The question was which of 10 crystals that contain gallium has an effective hole mass of 0.64 mₑ, within 0.04 mₑ. I calculated the effective hole mass one candidate at a time with rev-vdW-DF2 in Quantum ESPRESSO.

Here is the band gap for each candidate, taken from earlier calculations:

```
candidate    structure  band gap (eV)
Mg2Ga2Te2S3      P-3m1          1.067
GaInSe2           P3m1          0.297
Ga2PF              R3m          0.823
GaBN2            P-62m          2.353
GaTe              C2/m          0.643
GaBP2            P-6m2          0.836
GaAsP2S6          P2_1          0.901
Ga2PBr             R3m          1.262
Ga2B2AsN3         Pmm2          1.203
Ga2B2AsN3        P-6m2          0.711
```

For crystals that contain gallium, previous results suggest that the band gap and the effective hole mass mostly rise together. Candidates with a larger band gap should therefore have a larger effective hole mass, and I chose on that basis.

1. I started with Mg2Ga2Te2S3, which gave 0.25 mₑ.
2. Too low, so I picked Ga2PBr, whose band gap of 1.262 eV is larger. Its result was 0.61 mₑ.

That matches the target of 0.64 mₑ, so the search among the crystals ended here after two runs.